Which of 10 crystals that contain boron has an effective hole mass of 0.314 mₑ, within 0.030 mₑ? To find out, the effective hole mass is calculated with PBEsol in the unnamed plane-wave code for one candidate at a time. The table that follows lists the minimum direct gap of each candidate, taken from earlier calculations.

```
candidate,structure,minimum direct gap (eV)
Cu2B2SeS3,C2,1.5
Sc3Al3Ga5BN12,P31m,2.3
BN,wurtzite,8.2
BaScBO3F2,P-62c,5.4
Ga5BP6,Cm,1.5
B4PN3,P-43m,1.5
ScAl2B2N5,R3m,2.8
Al2InB2N5,R3m,1.0
AlB3P4,P-43m,0.8
SiBPN4,R3,4.5
```

Previous results for crystals that contain boron indicate that a larger minimum direct gap mostly comes with a larger effective hole mass. Candidates are chosen with this in mind.

A first calculation, for BN, yields an effective hole mass of 0.692 mₑ. Being too high, the value points to a smaller minimum direct gap. Accordingly, BaScBO3F2 (5.4 eV) is calculated next, giving 4.070 mₑ. Contrary to the rule of thumb, BaScBO3F2 lies further from the target than the previous candidate. The minimum direct gap alone does not decide the outcome, and the search goes on. Being too high, the value points to a smaller minimum direct gap. Accordingly, Al2InB2N5 (1.0 eV) is calculated next, giving 0.667 mₑ. Since the value exceeds the target, the search moves to AlB3P4, whose minimum direct gap of 0.8 eV is smaller. Its result is 0.293 mₑ. This crystal is the one sought, and the search ends after four runs.